**Search over pressure for a target volume per atom in SiO2 (P3_221)**

We run the unnamed code with PBEsol at several values of the pressure until the volume per atom of SiO2 (P3_221) lies within 0.100 Å³ of 10.438 Å³. We restrict the calculations to the settings 0, 4, 8 and 12 GPa, since the setup admits no others.

At 0 GPa, the first calculation yields 12.832 Å³. The current value is too high. Since pressure lowers the volume per atom, the search moves to 4 GPa, which gives 11.652 Å³. From a linear estimate through the last two points, the target lies at about 8.1 GPa. At the nearest setting, 8 GPa, we find 10.916 Å³. A linear estimate from the last two runs places the target near 10.6 GPa. We run at 12 GPa, the closest setting available, and obtain 10.369 Å³. This lies within the tolerance, and the search ends after four runs.